For Ca4SbPO (I4mm), the biaxial strain in the (001) plane is sought at which the density equals 3.26 g/cm³, within 0.01 g/cm³. Calculations with SevenNet-l3i5, carried out in SevenNet 0.13.0, provide the answer. Calculations can be performed only at the following settings: -0.8, 0, +0.8 and +1.6 %.

The initial run is made at 0 %. It gives 3.22 g/cm³. The value obtained so far is too low. Since stretching a crystal usually lowers its density, the next run is made at -0.8 %, which gives 3.26 g/cm³. This value lies within the tolerance, so no further runs are needed.